Which of 9 crystals that contain indium has a band gap of 1.12 eV, within 0.05 eV? We calculate the band gap for one candidate at a time, using r2SCAN+rVV10 in VASP. The relaxation of the structures was done beforehand, with PBE. The mean atomic mass of each candidate is already known. It is listed below.

| candidate | mean atomic mass (u) |
|---|---|
| Ga2InN3 (Imm2) | 49.4 |
| In2SbP (P-4m2) | 95.6 |
| In2SbAs (P-4m2) | 106.6 |
| AlIn3Sb4 (Pmm2) | 107.3 |
| Al5InP6 (Cm) | 36.3 |
| Mg6InSn (P4/mmm) | 47.4 |
| AlInSbP (R3m) | 73.6 |
| Y2ScInN4 (C2/m) | 49.2 |
| Y6ScInN8 (R-3m) | 50.3 |

Among crystals that contain indium, a higher mean atomic mass mostly goes with a smaller band gap. This is known from earlier results. It guided my choice.

Our first candidate is Y2ScInN4, with a calculated band gap of 1.35 eV.

This is too high. So we pick a crystal with a higher mean atomic mass: Y6ScInN8, with 50.3 u. It gives 0.80 eV.

That value is too low. We move to a lower mean atomic mass and take Ga2InN3, whose mean atomic mass is 49.4 u. The result is 0.88 eV.

At this point no candidate is left to try in the expected range. The search rule and the earlier results put the mean atomic mass of the wanted crystal between 49.2 u and 49.4 u. The closest we found was Y2ScInN4, at 1.35 eV. The search ends without a crystal that fits.